## How the biaxial strain in the (0001) plane can be chosen to give Hf3TiN4 (R-3m) a set mean nearest-neighbour distance

Our aim is to find the biaxial strain in the (0001) plane at which Hf3TiN4 (R-3m) has a mean nearest-neighbour distance of 2.247 Å, within 0.001 Å. To this end we carry out a series of r2SCAN calculations in VASP 6.6.1. In answering this, we are restricted to the settings at which a run can be made, namely 0, +1, +2 and +3 %.

Starting at 0 %, we obtain 2.220 Å. We know that stretching a crystal usually moves its atoms apart. With the current value too low, this points us toward +1 %, and the run there gives 2.229 Å.

Fitting a straight line to the last two points, we expect the target at about +3.0 %, so the next run is at +3 %, the nearest available setting. It yields 2.248 Å. The result therefore lies close enough to the target of 2.247 Å, and we stop after three runs.